The aim is to find, among 11 crystals of space group Pm that contain selenium, one with a band gap of 0.86 eV to within 0.08 eV. Each candidate was calculated in turn with PBEsol in the unnamed code.

The mean atomic mass is already known for each candidate:

| candidate | mean atomic mass (u) |
|---|---|
| Mg4Te3Se | 70 |
| TaVSe5 | 90 |
| Zn2CdHgSeS3 | 77 |
| ZrHfTi2Se8 | 83 |
| Zn2CdHgSe2S2 | 83 |
| Cd4TeSe2S | 96 |
| Zn4TeSe2S | 72 |
| Cu2SeC2SN2 | 36 |
| Fe2Te3Se | 96 |
| PtPb3Te2Se2 | 154 |
| Zn4Te3Se | 90 |

For crystals of space group Pm that contain selenium, earlier results show that a higher mean atomic mass mostly goes with a smaller band gap. The choice of candidate follows this.

1. We began with ZrHfTi2Se8, which gives 0.16 eV.
2. The value is too low, so the next candidate, Mg4Te3Se, has a lower mean atomic mass (70 u). It yields 2.00 eV.
3. A linear estimate from the last two points suggests a mean atomic mass near 78 u. The closest remaining candidate is Zn2CdHgSeS3, at 77 u, giving 0.43 eV.
4. The result is below the target, so we moved to Zn4TeSe2S, whose mean atomic mass is lower at 72 u. It gives 0.89 eV.

This is the crystal sought, so the search ends here.